Finding the pressure that gives MgZnO2 (P3m1) the wanted maximum zone-centre phonon frequency without LO shift

The question addressed here is at which pressure the maximum zone-centre phonon frequency without LO shift of MgZnO2 (P3m1) reaches 601.12 cm⁻¹, within 3.00 cm⁻¹, and calculations with Quantum ESPRESSO at the PBEsol level are used to answer it. Calculations are available only at 0, 2.5, 5 and 10 GPa, so the answer has to be drawn from these settings.

The first run, at 0 GPa, gives 532.09 cm⁻¹.

A value that is too low at the very end of the range leaves only the settings on one side to be tried, and the search accordingly moved to 5 GPa, where the result was 566.74 cm⁻¹.

On a linear estimate the target lies at about 10.0 GPa, and at 10 GPa, the nearest setting available, one obtains 599.50 cm⁻¹.

This lies within the tolerance, and the search ended there.